## Reaching a set minimum direct gap in ScAlGaInO6 (Cm) by changing the strain along [010] under uniaxial stress

Target: a minimum direct gap of 2.880 eV for ScAlGaInO6 (Cm), with a tolerance of 0.007 eV. We vary the strain along [010] under uniaxial stress and calculate each case with PBEsol in Quantum ESPRESSO. The settings we can actually compute are -0.8, 0, +0.8 and +1.6 %, and no others.

The first calculation is at 0 %, and it gives 2.928 eV.

That is too high. One run does not tell us which way to go, so we try −0.8 % next and get 2.971 eV.

Fit a straight line to the last two results and the target lands at roughly +0.89 %. At +0.8 %, the nearest setting, we get 2.883 eV.

This is close enough to 2.880 eV, within the tolerance. The search ends after three runs.

For reference, the table collects all runs from above in the order they were carried out.

```
strain (%)	minimum direct gap (eV)
0	2.928
-0.8	2.971
0.8	2.883
```